Task: among 10 crystals of the WC type, find one with a density of 5.6 g/cm³, within 0.1 g/cm³. The density is calculated one candidate at a time with PET-OMat-S in UPET 0.3.1.

The mean atomic mass is already known for every candidate:

| candidate | mean atomic mass (u) |
|---|---|
| VC | 31 |
| CoRh | 81 |
| AlPt | 111 |
| PtTe | 161 |
| MoN | 55 |
| AuIr | 195 |
| NiAg | 83 |
| NiCu | 61 |
| CoMo | 77 |
| AlW | 105 |

In earlier results on crystals of the WC type, mean atomic masses and densities mostly rise together: a higher mean atomic mass, a higher density. That guides the choice.

Starting with MoN gives 9.0 g/cm³.

To bring the value down, the next candidate has a lower mean atomic mass: VC (31 u). It returns 5.7 g/cm³.

This is the crystal that was looked for.